## BiBrO (P4/nmm): adjusting share of Bi replaced by Sb to reach a set refractive index

The question was at which share of Bi replaced by Sb the refractive index of BiBrO (P4/nmm) reaches 2.637, within 0.006. We answered it with PBE+D3(BJ) calculations in VASP. Only the settings 0, 25, 50, 75 and 100 % were available for the runs.

A first run was made at 25 % and gave 2.619. Because the value was too low and one run gave no direction, we made a second run at 0 %. It came out at 2.593. Following a straight line through the last two points, the target should be reached near 42 %. We used 50 %, the nearest available setting, and obtained 2.636. With that, the target was met and the search was closed.